Finding the pressure at which Bi2SO2 (Pnnm) reaches a set lattice parameter c

Using mBEEF in VASP 6.6.1, runs at several settings of pressure are made until the lattice parameter c of Bi2SO2 (Pnnm) lies within 0.008 Å of 3.803 Å. Only the following settings are available: 0, 4, 8, 12 and 16 GPa.

To begin, 0 GPa is tried, giving 3.855 Å. The value so far is too high. Since pressure usually shortens the lattice parameters, the next setting is 8 GPa, which gives 3.758 Å. A straight line through the last two runs reaches the target at about 4.3 GPa. The nearest available setting is 4 GPa, which gives 3.804 Å. The search therefore ends here, after three runs, with a result close enough to 3.803 Å.